Choice of thickness of a film with (100) faces for a target density of states near the Fermi level of NbAl3 (I4/mmm)

Target: a density of states near the Fermi level of 0.70 states/eV per atom for NbAl3 (I4/mmm), within 0.03 states/eV per atom. The thickness of a film with (100) faces is varied, and each run is calculated with rev-vdW-DF2 in VASP. The calculations use structures relaxed with r2SCAN. The available settings are limited to 3.8, 5.7, 7.6 and 9.6 Å.

A first run at 9.6 Å gives 0.47 states/eV per atom. With the value of the first run too low at the extreme setting, the search can proceed in one direction only. It continues with 7.6 Å, giving 0.62 states/eV per atom. Continuing in the same direction, a run at 5.7 Å gives 0.70 states/eV per atom. The target of 0.70 states/eV per atom is reached at 5.7 Å, with 0.70 states/eV per atom, after three runs.